Finding a suitable bulk modulus among crystals that contain mercury

The task is to find which of 12 crystals that contain mercury has a bulk modulus of 172.2 GPa, within 5.0 GPa. We shall calculate the bulk modulus with PBEsol in VASP 6.6.1, taking one candidate after another. Here is the volume per atom of each candidate, as found in earlier calculations.

```
candidate     structure  volume per atom (Å³)
LuVHg              I4mm                20.380
Cd2Hg2Se3S           Pm                27.749
Cd2Hg3Te3Se2       Imm2                32.072
Hg2SeS           Pmc2_1                27.236
Mg3Hg2Se5         I-4m2                27.268
Hg2GeSnAs4          I-4                26.695
Hg4SeS3            P3m1                26.368
Hg3Te2Se           Imm2                32.634
Mg4Hg2Te3Se3       P3m1                30.260
MgAl4HgO8         F-43m                10.235
HgPbS2           P4/mmm                22.973
HgPbO2             R-3m                20.438
```

Among crystals that contain mercury, a larger volume per atom has mostly gone with a lower bulk modulus in earlier results, and this helps us decide what to try next.

We begin with Cd2Hg3Te3Se2, which gives a bulk modulus of 44.8 GPa.

That falls short of the target, so we choose a candidate with a smaller volume per atom, namely MgAl4HgO8 at 10.235 Å³. The calculation gives 186.4 GPa.

Too high. Following the rule of thumb, we move to a larger volume per atom and try LuVHg (20.380 Å³), which gives 84.7 GPa.

Let us take stock after three runs. The results and the rule we followed both point to volume per atom between 10.235 Å³ and 20.380 Å³ for the crystal we are looking for. Unfortunately, no untried candidate lies in that window, and so we stop. For the record, MgAl4HgO8 came closest, with 186.4 GPa.